### Worked example: the biaxial strain in the (0001) plane at which SiC (P6_3mc) reaches a given minimum optical phonon frequency

Worked exercise: using non-SCC DFTB in DFTB+, determine the biaxial strain in the (0001) plane for which the minimum optical phonon frequency of SiC (P6_3mc) equals 189.05 cm⁻¹ to within 1.00 cm⁻¹. Only the settings -2.4, -1.2, 0, +1.2 and +2.4 % can be computed. Intermediate values are not available.

Starting at 0 %, the result is 202.74 cm⁻¹. This is too high, and a single run cannot tell us which way to go, so a second run is made at -1.2 %. It gives 205.85 cm⁻¹.

The direction was wrong, so +1.2 %, on the opposite side, comes next, giving 197.89 cm⁻¹. Since the last step helped without reaching the target, we carry on to +2.4 % and find 188.68 cm⁻¹. That result is close enough to the target of 189.05 cm⁻¹, and the search ends after four runs.

All of the calculations discussed so far are summarised below, in the order in which they were made.

| strain (%) | min. optical phonon at Γ (cm⁻¹) |
|---|---|
| 0 | 202.74 |
| -1.2 | 205.85 |
| 1.2 | 197.89 |
| 2.4 | 188.68 |